Calculations with PBE in CP2K were used to find the biaxial strain in the (0001) plane at which ZrNbCN (R3m) attains a density of 7.16 g/cm³, within 0.01 g/cm³. The settings available for the runs are limited to -1, 0, +1 and +2 %.

Initially, a value of 7.43 g/cm³ was obtained at -1 %. Because stretching a crystal usually lowers its density, a value that is too high indicates on which side the next setting should lie. Accordingly, +1 % was tried, with a result of 7.24 g/cm³. A straight line through the last two runs reaches the target at about +1.8 %. The nearest available setting, +2 %, gave 7.15 g/cm³. The value agrees with the target of 7.16 g/cm³ within the tolerance, and the search was therefore stopped after three runs.